Locating the shear strain between [001] and [110] that sets the minimum direct gap of Ba2ZrTiO6 (P4/mmm)

The question was at which shear strain between [001] and [110] the minimum direct gap of Ba2ZrTiO6 (P4/mmm) comes to 2.310 eV, within 0.004 eV. We answered it with PBE calculations in Quantum ESPRESSO 7.5. No setting other than 0, +1.5, +3 and +4.5 % is accessible to the calculations.

The first run, at +1.5 %, gave 2.286 eV.

The result fell short of the target. A second run at +3 % was needed to see which way to move, and it gave 2.256 eV.

From the last two runs, a linear estimate puts the target at about +0.3 %. The run at the nearest setting, 0 %, yielded 2.308 eV.

This lies within the tolerance of the target value. No further runs are needed.